Among 15 crystals of space group Im-3m, one with a Young's modulus of 213.61 GPa, within 10.00 GPa, is sought. Calculations use PET-OMAD-S in UPET, for one candidate at a time. Earlier calculations give the volume per atom of each candidate. The table lists these values.

```
candidate  volume per atom (Å³)
Al4RuOs3                  13.34
Zr4Pt7Ge6                 16.52
Al4Co3Ru                  11.78
ScTi3Ru4                  14.46
Mg4TlAg3                  18.89
Al4Ni3Rh                  12.18
Al3Ru4Si                  12.84
LiLa3Ag4                  24.99
Re3MoO12                  13.27
Ru3OsSi4                  12.40
YSc3Cu4                   17.43
V3Rh12Sb                  13.62
Sc3AlIr4                  15.43
Al4NiOs3                  13.07
Y4CuIr3                   19.49
```

Earlier work on crystals of space group Im-3m shows a trend. A larger volume per atom mostly comes with a lower Young's modulus. The next candidate is chosen with this in mind. The search begins with YSc3Cu4, which gives a Young's modulus of 99.85 GPa. Since the result is too low, Al4RuOs3 comes next. Its volume per atom of 13.34 Å³ is smaller. The calculation gives 280.61 GPa. By a straight line through the last two results, the target needs a volume per atom of about 14.86 Å³. We pick ScTi3Ru4, whose volume per atom of 14.46 Å³ is closest. It gives 233.50 GPa. From the last two results, a linear estimate gives a volume per atom of about 14.93 Å³. Among the remaining crystals, Sc3AlIr4 is nearest, at 15.43 Å³. The calculation gives 218.72 GPa. This crystal meets the target of 213.61 GPa. No more candidates need testing.